## Search of crystals that contain arsenic for a target mean nearest-neighbour distance

Objective: identify which of 9 crystals that contain arsenic has a mean nearest-neighbour distance of 2.43 Å, within 0.01 Å. The mean nearest-neighbour distance is calculated with LDA in CP2K 2026.2, one candidate at a time.

Known mean atomic mass for all candidates:

\begin{tabular}{lr}
\hline
candidate & mean atomic mass (u) \\
\hline
Al3GaAs2P2 (Fmm2) & 45.31 \\
AlGa3SbAs3 (Pmm2) & 72.83 \\
GaAlAs2 (P-4m2) & 61.64 \\
Al4As3P (Cc) & 45.46 \\
Ga2InAs2P (I-4m2) & 72.51 \\
MgPbAs2 (P3m1) & 95.34 \\
InB3AsN3 (Pmm2) & 33.02 \\
Al2GaB2As5 (Imm2) & 51.99 \\
ZnCoAsBr (R3m) & 69.78 \\
\hline
\end{tabular}

The choice of candidate follows a trend seen in earlier results for crystals that contain arsenic. There, a higher mean atomic mass mostly comes with a larger mean nearest-neighbour distance.

The first candidate is Al2GaB2As5, with a mean nearest-neighbour distance of 2.27 Å. The result is below the target, so the next candidate has a higher mean atomic mass: GaAlAs2, at 61.64 u. It gives 2.44 Å. This crystal satisfies the requirement, so no further candidates are checked. Total: two runs.